Selecting among point defects in crystals that contain potassium by their defect formation energies

I ask which of 9 point defects in crystals that contain potassium has a defect formation energy of 4.32 eV, within 0.09 eV, and calculate the defect formation energy one candidate at a time with PBE in Quantum ESPRESSO. For each candidate, earlier calculations provide the outward shift of the neighbours, which I list below.

```
candidate	crystal structure	defect	mean outward shift of neighbours (Å)
K3NaCr2O8	P-3m1	O vacancy (site 2 of 2), cell of 27 atoms	0.1
KAuF4	I4/mcm	K vacancy, cell of 23 atoms	0.1
Cs2KScCl6	Fm-3m	K-on-Cs antisite, cell of 30 atoms	0.0
K3Nb3B2O12	P-62m	B vacancy, cell of 39 atoms	0.2
K3BrCl2	P-6m2	K vacancy (next to 6 Cl), cell of 23 atoms	0.2
CsK3Cl4	Pm-3m	Cl vacancy (next to 6 K), cell of 31 atoms	0.1
K2TaNbO6	P4/mmm	K vacancy, cell of 29 atoms	0.0
KNbO3	Amm2	K vacancy, cell of 29 atoms	0.0
KTaO3	P4/mmm	K vacancy, −1% biaxial strain in the (001) plane, cell of 29 atoms	0.0
```

Earlier results for point defects in crystals that contain potassium show that those with a larger outward shift of the neighbours mostly have a higher defect formation energy. I use this trend to guide the choice of the next candidate. The B vacancy in K3Nb3B2O12 is calculated first and gives 10.35 eV. The value lies above the target, so I select the K-on-Cs antisite in Cs2KScCl6, with a smaller outward shift of the neighbours of 0.0 Å. I find 0.48 eV. Since the value is too low, the next candidate should have a larger outward shift of the neighbours. I take the O vacancy in K3NaCr2O8 (0.1 Å), which yields 4.25 eV. The value agrees with 4.32 eV within the tolerance, so this crystal is the answer to the search.